The biaxial strain in the (0001) plane at which NaLiTaNbO6 (R3) reaches a target mean nearest-neighbour distance

We look for the biaxial strain in the (0001) plane at which the mean nearest-neighbour distance of NaLiTaNbO6 (R3) reaches 1.9951 Å within 0.0009 Å, and answer this with PBE calculations in VASP. The available settings are 0, +1.2, +2.4 and +3.6 %, and no others.

The first run, at 0 %, gives 1.9833 Å.

The current result is too low. It is known that stretching a crystal usually moves its atoms apart. The search accordingly steps to +2.4 %, where the value becomes 1.9933 Å.

Continuing in the same direction, we calculate at +3.6 % and get 1.9980 Å.

The search ends without a match. Between +2.4 % and +3.6 % the results pass 1.9951 Å, but neither is close enough. The best of them is +2.4 %, which gives 1.9933 Å. Interpolating linearly between the two results gives roughly +2.9 % for the target.

The runs described so far appear in the following table in the order of their completion.

```
strain (%)  mean nearest-neighbour distance (Å)
0                                        1.9833
2.4                                      1.9933
3.6                                      1.9980
```